## Searching crystals that contain tin for a wanted band gap

To find a band gap of 1.98 eV within 0.06 eV among 15 crystals that contain tin, we calculated the candidates one at a time with rev-vdW-DF2 in VASP 6.6.1. The table below lists the formation energy of each candidate, as found in earlier calculations.

| candidate | structure | formation energy (eV/atom) |
|---|---|---|
| GeSnSe2S2 | Pm | -0.292 |
| HfCu2SnO4 | Cm | -1.648 |
| GeSn6C5 | P3m1 | 0.758 |
| Ge6Sn2Se7S | Cm | -0.317 |
| ZrMoSn2Se4S4 | P3m1 | -0.679 |
| SnO | Cmce | -1.333 |
| V2Sn3O8 | C2 | -2.046 |
| GeSnSe4 | P-3m1 | -0.214 |
| Zn2SnTe3 | P3m1 | -0.254 |
| HfSi5SnC5 | P3m1 | -0.094 |
| W2Sn2TeSe7 | P3m1 | -0.167 |
| MgSnO2 | Pmm2 | -1.936 |
| Cd2Sn2Se3S | Pm | -0.494 |
| Ge4Sn4Te2Se5S | Pm | -0.300 |
| SnPb3Te2Se2 | Pm | -0.434 |

The choice is guided by earlier results for crystals that contain tin, where the band gap is mostly smaller when the formation energy is higher.

1. Starting with Ge6Sn2Se7S, we get 0.59 eV.
2. The result is below the target, so the next candidate should have a lower formation energy. V2Sn3O8, with -2.046 eV/atom, comes out at 1.95 eV.

That fits, so the search stops with this crystal.